## Finding the strain along [001] under uniaxial stress that gives ZrZn2 (cubic Laves) a chosen density

Calculations with PBEsol in the unnamed code seek the strain along [001] under uniaxial stress at which the density of ZrZn2 (cubic Laves) equals 7.68 g/cm³, within 0.01 g/cm³. Calculations are available only at -3, -2, -1 and 0 %.

The search starts at 0 %. This gives 7.65 g/cm³.
The result so far was too low. Since stretching a crystal usually lowers its density, the next run used -1 %. It gave 7.68 g/cm³.
This is within the tolerance, and the search ended.